Our question concerns NbVW2S8 (Pmm2): which strain along [100] under uniaxial stress yields a volume per atom of 17.382 Å³ within 0.020 Å³? We proceed by running PBE+D3(BJ) calculations in VASP 6.6.1. Calculations are available only at -1, 0, +1 and +2 %, so the answer has to be one of these settings.

Starting at 0 %, we find 17.498 Å³.

With the value too high, the relevant fact is that stretching a crystal usually gives it more volume. Accordingly the next run uses −1 %, giving 17.383 Å³.

This lies within the tolerance, so 17.382 Å³ counts as reached after two runs in total.